# Searching among crystals of space group R3m for a chosen effective hole mass

The aim is to find which of 9 crystals of space group R3m has an effective hole mass of 0.34 mₑ, within 0.02 mₑ. The effective hole mass is calculated with LDA in SIESTA, one candidate at a time. Structural relaxation was carried out in advance with PBEsol, and the values were calculated for those structures. Previous calculations supply the band gap of all candidates, as shown in the table below.

```
candidate       band gap (eV)
Al3Ga4P7                 1.37
Al3Ga4N7                 2.53
Al2GaInP4                1.13
Zn3BeSeS3                2.05
BaSr2Zr2Nb2O12           2.05
Ga4InP5                  1.07
Al3Ga4As7                0.77
Hf2CoAuSn2               0.84
ScAl2Ga2N5               2.73
```

Earlier results for crystals of space group R3m show that those with a larger band gap mostly have a larger effective hole mass. This trend guides the choice of the next candidate.

The search starts with Al3Ga4As7. Its calculated effective hole mass is 0.14 mₑ. As the result falls short of the target, we turn to a crystal with a larger band gap, namely Al2GaInP4 (1.13 eV), which yields 0.34 mₑ. This crystal meets the requirement, and the search is complete after two runs.